Reaching a chosen density in Sr2NiMoO6 (Fm-3m) by adjusting the biaxial strain in the (001) plane

The target is a density of 5.754 g/cm³ (within 0.010 g/cm³) for Sr2NiMoO6 (Fm-3m). Calculations with PET-OMat-S in UPET locate the required biaxial strain in the (001) plane. The accessible settings are limited to -2, -1, 0, +1 and +2 %.

The first run, at 0 %, gives 5.621 g/cm³. At this stage the result is too low. It is known that stretching a crystal usually lowers its density. The search therefore moves to -2 %, which yields 5.756 g/cm³. Agreement with the target of 5.754 g/cm³ is within the tolerance, which concludes the search after two runs. By interpolation, a value of exactly 5.754 g/cm³ lies at about -1.97 %.